For Si3C5 (single layer), the goal is a film height of 3.16 Å within 0.01 Å, and PBE calculations in VASP 6.6.1 are used to find the biaxial strain in its plane that achieves it. Runs were possible at -1.6, -0.8, 0, +0.8 and +1.6 % and at no other settings, which limits the question to these points.

A first calculation at 0 % gives 3.21 Å.

Since the value is too high and one point gives no direction, we try -1.6 % next, which yields 3.27 Å.

A linear estimate from the last two runs points to about +1.33 %, so we run at +1.6 %, the closest available setting, and obtain 3.16 Å.

The result falls within the tolerance, which ends the search after three runs.